The aim is to find the strain along [11-20] under uniaxial stress at which Si7SnC8 (P3m1) attains a uniaxial stress of −4.4 GPa, to within 0.9 GPa. Calculations with SevenNet-l3i5 in SevenNet provide the answer. We restrict the runs to -3, -1.5, +1.5 and +3 %, and no intermediate settings are computed.

The search starts at −3 %, where the result is −9.2 GPa. The search now has a value that is too low. Because more stretching needs more tensile stress, it turns to +1.5 %, and this run produces 4.6 GPa. A linear estimate places the target at about −1.4 %. Taking the nearest available setting, −1.5 %, we obtain −4.6 GPa. With this result inside the tolerance, the search concludes.

The runs discussed above appear in order in the following table.

| strain (%) | uniaxial stress (GPa) |
|---|---|
| −3 | −9.2 |
| 1.5 | 4.6 |
| −1.5 | −4.6 |